### Finding the thickness of a film with (100) faces that gives WSi2 (I4/mmm) a chosen density of states near the Fermi level

Which thickness of a film with (100) faces gives WSi2 (I4/mmm) a density of states near the Fermi level of 0.57 states/eV per atom, to within 0.02 states/eV per atom? LDA runs in PySCF settle this. All calculations use structures relaxed earlier with PBE. Runs are possible only at the following settings: 4.8, 6.5, 8.1 and 9.7 Å.

A first run at 4.8 Å yields 0.82 states/eV per atom.

With the first run at the edge of the range already too high, the remaining candidates all lie on one side. The next is 8.1 Å, with 0.58 states/eV per atom. The target 0.57 states/eV per atom is met within the tolerance, and the search ends.